Which of 10 crystals that contain nitrogen has a shear modulus of 21 GPa, within 3 GPa? The shear modulus is calculated with PET-MAD-S 1.6+D3(BJ) in UPET, one candidate at a time. Before starting, look at the formation energy of the candidates, which earlier calculations provide:

| candidate | structure | formation energy (eV/atom) |
|---|---|---|
| Sn2BrN | Pmn2_1 | -0.2159 |
| YAlGaN3 | Cm | -1.3963 |
| ZnGeN2 | R3m | -0.2317 |
| InBPN | P3m1 | -0.2840 |
| Sr2NbInN4 | C2/m | -0.8955 |
| YSc2GaN4 | P2/m | -1.6372 |
| Sc2InN3 | Immm | -1.5300 |
| Sc4AlIn3N8 | Cm | -1.3015 |
| TiSi4GeN8 | F-43m | -1.0819 |
| SiGe4SnN8 | Pm | -0.2925 |

For crystals that contain nitrogen, the formation energy and the shear modulus mostly move in opposite directions in earlier results, with a higher formation energy going with a lower shear modulus. The choice below follows this. The first candidate is InBPN, with a shear modulus of 56 GPa. Too high. A higher formation energy is needed, so Sn2BrN (-0.2159 eV/atom) is next, giving 22 GPa. Since the result lies within the tolerance, the search is over and this crystal is the one sought.